### Finding the biaxial strain in the (110) plane that gives LaAgPbSb (P4/nmm) a chosen volume per atom

The aim here is to find the biaxial strain in the (110) plane that gives LaAgPbSb (P4/nmm) a volume per atom of 29.1 Å³, within 0.1 Å³. All runs use PBE, in VASP. The available runs are limited to 0, +1.5, +3 and +4.5 %.

A first run is made at 0 %. The result is 27.6 Å³. The next run uses +1.5 % and gives 28.1 Å³. This choice follows from the last result, which was too low, and from the fact that stretching a crystal usually gives it more volume. A straight line through the last two points crosses the target at about +4.5 %. The run at +4.5 %, the nearest setting, gives 29.1 Å³. That is within the tolerance, so no further run is needed.